# Screening the formation energy of crystals that contain nickel

The search covers 16 crystals that contain nickel, looking for a formation energy of −1.3241 eV/atom with a tolerance of 0.0300 eV/atom. Each candidate is calculated separately with PBE in GPAW.

The table gives the known mean atomic mass of every candidate.

| candidate | structure | mean atomic mass (u) |
|---|---|---|
| Co2NiSi6 | Immm | 38.34 |
| TlNi2Se2 | I4/mmm | 95.94 |
| AlNi2Si | P4/mmm | 43.11 |
| ZnNiSn8 | C222 | 107.38 |
| NiPt2Si6 | P-3m1 | 68.60 |
| KNiS2 | C2/c | 40.48 |
| Ni2B | I4/mcm | 42.73 |
| Ti2Ni2N3F3 | R3 | 31.21 |
| FeNiTeSe | P3m1 | 80.28 |
| NiPdRh4S8 | F-43m | 59.52 |
| NiCu3Ir2 | P-3m1 | 105.63 |
| NiRu5 | P-6m2 | 94.01 |
| NiAgRu2 | P4mm | 92.18 |
| Al2CoNi | Cmcm | 42.90 |
| TiNiSi | P4/nmm | 44.88 |
| Co2NiIrAs2 | P-62m | 86.44 |

For crystals that contain nickel, earlier results link a higher mean atomic mass with a higher formation energy in most cases, which indicates where to look next.

NiCu3Ir2 comes first and gives 0.0537 eV/atom. With the result above the target, the search moves to a lower mean atomic mass and takes Ti2Ni2N3F3 (31.21 u), which gives −1.3240 eV/atom. The search therefore ends here, with this crystal as the one sought.